Search among crystals of space group Cm for a target minimum direct gap

This search looked among 10 crystals of space group Cm for one with a minimum direct gap of 0.517 eV, within 0.100 eV. Candidates were calculated one after another using r2SCAN in GPAW.

The following table lists the mean atomic mass of each candidate, which was known before any calculation.

```
candidate,mean atomic mass (u)
B2SbAs,54.6
ZnHgS2,82.5
Pb2Sb2Te3S2,122.8
MgZn4O5,36.6
MgTiO3,24.0
ZnCd2Se2S,80.0
Ge7Te3Se3S,82.9
ScAl3N4,22.7
Al6SbAs3P2,47.5
Si5Ge,35.5
```

In earlier results for crystals of space group Cm, those with a higher mean atomic mass mostly had a smaller minimum direct gap, and this trend guided the search.

Al6SbAs3P2 was taken as the first candidate. Its minimum direct gap was 1.930 eV. The result was above the target, and the next candidate was chosen with a higher mean atomic mass. This was ZnHgS2 (82.5 u), which gave 0.927 eV. Being too high, this pointed to a crystal with a higher mean atomic mass. The choice was Ge7Te3Se3S, with 82.9 u, and it gave 0.554 eV. With this, the crystal matching 0.517 eV had been found, after three runs.